Calculations with r2SCAN, performed in the unnamed plane-wave code, are used to determine the biaxial strain in the (001) plane at which W (bcc) attains a mean nearest-neighbour distance of 2.7812 Å, to within 0.0030 Å. The set of settings at which calculations were possible is limited to -3, -1.5, 0, +1.5 and +3 %.

The starting point is 0 %, for which the calculation returns 2.7440 Å. The value obtained so far is too low. Since stretching a crystal usually moves its atoms apart, the next run uses +3 %, which gives 2.7810 Å. With this result inside the tolerance, the search is complete after two runs.